At which pressure does the lattice parameter a of TiNiSi4 (Amm2) reach 3.536 Å, within 0.002 Å? Calculations with LDA in CP2K answer this. Runs could be performed at 0, 2, 4 and 8 GPa and at no other settings.

Starting at 0 GPa, the value obtained is 3.557 Å.

The value so far was too high. Since pressure usually shortens the lattice parameters, the next run moved to 2 GPa, which gave 3.547 Å.

Drawing a straight line through the last two results puts the target near 4.2 GPa, so the next run is at 4 GPa, the closest setting available. It gives 3.537 Å.

The result falls within the tolerance, which concluded the search.